Screening crystals that contain zinc for a set value of effective electron mass

Candidates from a set of 13 crystals that contain zinc are calculated in turn, with r2SCAN+D3(BJ) in the unnamed code, until one has an effective electron mass within 0.01 mₑ of 0.31 mₑ. Earlier calculations give the band gap for every candidate. The values are as follows.

```
candidate              band gap (eV)
ZnSiN2 (P3m1)                  1.253
ZnIn2SiO6 (I4/m)               1.241
Zn2AlAgSe4 (I-42m)             1.726
Zn4Cd4SeS7 (P3m1)              1.754
HfZnO3 (R-3)                   4.661
MgZnSn2O4 (P4/nmm)             1.637
ZnS (zinc blende)              2.774
Zn3Te2Se (P3m1)                1.084
ZnH10C10N2F4 (P2_1/c)          2.904
Zn3CdS2O2 (Amm2)               1.427
Zn5CdTe5Se (P3m1)              0.930
ZnGa2SiO6 (I4/m)               1.451
Zn2SiO4 (Pbam)                 3.155
```

Previous results for crystals that contain zinc relate the two properties. Those with a larger band gap mostly have a larger effective electron mass, and this directs the choice.

The search starts with Zn3Te2Se, which gives 0.14 mₑ.

The result falls short of the target. The next candidate should have a larger band gap, and Zn3CdS2O2, at 1.427 eV, is chosen. It yields 0.19 mₑ.

A value below the target calls for a larger band gap. The choice is MgZnSn2O4, whose band gap is 1.637 eV, and its result is 0.41 mₑ.

A value above the target calls for a smaller band gap. The choice is ZnGa2SiO6, whose band gap is 1.451 eV, and its result is 0.31 mₑ.

The target was 0.31 mₑ. This crystal meets it within the tolerance, so the search stops here.